At what pressure does CdS (wurtzite) have a band gap of 2.189 eV, within 0.010 eV? This is determined by calculation, using HSE06@PBE in GPAW 26.7.0. The crystal structures were relaxed beforehand with PBEsol. Calculations can only be run at the following settings: 0, 2, 4 and 6 GPa.

At 0 GPa the result is 2.112 eV. Starting from an extreme setting produced a value that is too low, so every remaining candidate lies on the opposite side. Running 4 GPa next yields 2.259 eV. Drawing a straight line through the two most recent results puts the target near 2.1 GPa. At 2 GPa, the closest available setting, the result is 2.191 eV. That is close enough to the target, and the search stops at this point.

All calculations referred to above are set out below in the order performed.

| pressure (GPa) | band gap (eV) |
|---|---|
| 0 | 2.112 |
| 4 | 2.259 |
| 2 | 2.191 |